Identifying one of the crystals of space group P3m1 that contain nitrogen with a specified band gap

Target for this search: a band gap of 2.52 eV, within 0.10 eV, among 8 crystals of space group P3m1 that contain nitrogen. The candidates are calculated one by one with G0W0@PBE in VASP. The crystal structures were relaxed beforehand with PBE. The following table gives the known mean atomic mass of each candidate.

```
candidate   mean atomic mass (u)
YAl4BN6                       24
AlBAsN                        32
Al3GaB2N6                     21
ScInPN                        51
AlIn2BN4                      40
AlGaBN3                       25
ScAlGaN3                      31
Al3GaIn2N6                    39
```

Earlier results for crystals of space group P3m1 that contain nitrogen show that those with a higher mean atomic mass mostly have a smaller band gap. This trend guides the choice of candidates here.

The search began with YAl4BN6. Its band gap came out as 3.81 eV. The value lies above the target. The next calculation was for AlBAsN, which has a higher mean atomic mass (32 u), and the result was 1.29 eV. The result falls short of the target. The next candidate is therefore AlGaBN3, whose mean atomic mass is lower at 25 u. Its result was 4.13 eV. The straight line through the two latest results met the target at a mean atomic mass of about 29 u, and ScAlGaN3, at 31 u, was the nearest candidate left. It gave 2.59 eV. This identifies the crystal in question, and no further candidates were examined.